Locating the share of Nb replaced by W at which NbVC (P3m1) attains a given lattice parameter c

The aim was to find the share of Nb replaced by W for which NbVC (P3m1) has a lattice parameter c of 4.620 Å, to a tolerance of 0.010 Å. Calculations were carried out with PBEsol in Quantum ESPRESSO. Runs are available at 0, 33.3, 66.7 and 100 % and at no other settings.

The first calculation, at 0 %, gave 4.720 Å. An extreme setting was used for the first run, and its value exceeded the target. The remaining candidates therefore all lay to one side of it. Moving to 33.3 % gave 4.653 Å.

As the shift was in the right sense but too small, the search continued to 66.7 %, where the value was 4.595 Å. Although the target of 4.620 Å is bracketed by the results for 33.3 % and 66.7 %, two neighbouring settings, neither lies within the tolerance, so the search stops without a match. The closest result is 4.595 Å, obtained with 66.7 %. Interpolating linearly, the target would be reached at roughly 52 %.

All of the runs discussed so far are collected in the following table, in the sequence in which they were performed.

```
share replaced (%)	c (Å)
0	4.720
33.3	4.653
66.7	4.595
```